The aim is to find the biaxial strain in the (010) plane at which Co3Pd (Imm2) has a mean nearest-neighbour distance of 2.515 Å, within 0.002 Å. The mean nearest-neighbour distance is calculated with PET-OMat-S in UPET. For this search, runs are limited to -3.6, -2.4, -1.2 and 0 %.

At -1.2 %, the first calculation yields 2.510 Å. 0 % is chosen next because the value so far is too low and stretching a crystal usually moves its atoms apart. It gives 2.514 Å. This meets the target of 2.515 Å within the tolerance, and the search is complete after two runs.